### Sc2InN3 (P-3m1): finding the right pressure for a target electronic permittivity

At which pressure does the electronic permittivity of Sc2InN3 (P-3m1) come to 9.434, give or take 0.005? We answer this with PBE runs in VASP. The available settings are limited to 0, 1.5, 3 and 4.5 GPa, and the answer must be sought among these.

At 0 GPa the first run comes out at 9.538.

Since the first run already used an extreme setting and its value was too high, the search can only move one way. 1.5 GPa is next and gives 9.501.

The linear estimate says about 4.2 GPa. We ran the nearest available setting, 4.5 GPa, and got 9.435.

That matches 9.434 within the tolerance. Search finished.